### The strain along [100] under uniaxial stress at which Ga7AsP6 (Imm2) reaches a target uniaxial stress

The aim is to find the strain along [100] under uniaxial stress at which the uniaxial stress of Ga7AsP6 (Imm2) reaches 2.1 GPa, to within 0.2 GPa. The uniaxial stress is calculated with MACE-MPA-0 in MACE. Calculations are available only at the following settings: -2, -1, +1 and +2 %.

The first setting tried is +1 %, and the value there is 1.1 GPa. It is known that more stretching needs more tensile stress. With the current value too low, the next run therefore uses +2 % and returns 2.1 GPa. That is close enough to 2.1 GPa, and no further runs are made. In total two runs were needed.